The task is to find which of 12 films with (001) faces has an ionisation energy of 4.35 eV, within 0.10 eV. The ionisation energy is calculated for one candidate at a time with r2SCAN in the unnamed code. We start from the mean nearest-neighbour distance of the candidates, taken from earlier calculations and collected in the table below.

| candidate | crystal structure | film | mean nearest-neighbour distance (Å) |
|---|---|---|---|
| MgSiO3(001) | C2/m | 16.7 Å | 1.6899 |
| Al2O3(001) | C2/m | 22.0 Å | 1.7715 |
| ScN(001) | rock salt | 8.9 Å | 2.1838 |
| LaRhO3(001) | Pnma | 10.9 Å | 2.0901 |
| InSb(001) | Pa-3 | 11.9 Å | 2.7965 |
| ScAl2InO6(001) | P2_1/c | 7.7 Å | 1.8350 |
| PbS(001) | rock salt | 15.0 Å | 2.8348 |
| Al2Ga2GeO8(001) | C2/m | 7.6 Å | 1.8107 |
| ZrSeO(001) | P2_13 | 11.6 Å | 2.2266 |
| Ag2SeO4(001) | Fddd | 9.4 Å | 1.8631 |
| BaMoO4(001) | I4_1/a | 6.3 Å | 1.9251 |
| LiCu4As3S4(001) | – | 11 Å, Li at the surface | 2.2298 |

Among films with (001) faces, a larger mean nearest-neighbour distance has mostly gone with a lower ionisation energy in earlier results, and the search uses this to choose the next candidate.

First up is ZrSeO(001), with a result of 4.74 eV. Since the value is too high, we pick LiCu4As3S4(001), whose mean nearest-neighbour distance is larger at 2.2298 Å. The calculation gives 4.47 eV. Too high, so we choose a larger mean nearest-neighbour distance. The next candidate is InSb(001) (2.7965 Å), which gives 4.58 eV. Against the rule of thumb, InSb(001) takes us further from the target. Clearly other factors matter besides the mean nearest-neighbour distance, so the search continues. Since the value is too high, we pick PbS(001), whose mean nearest-neighbour distance is larger at 2.8348 Å. The calculation gives 4.43 eV. Its result is within the tolerance, so the search stops here with this crystal as the answer.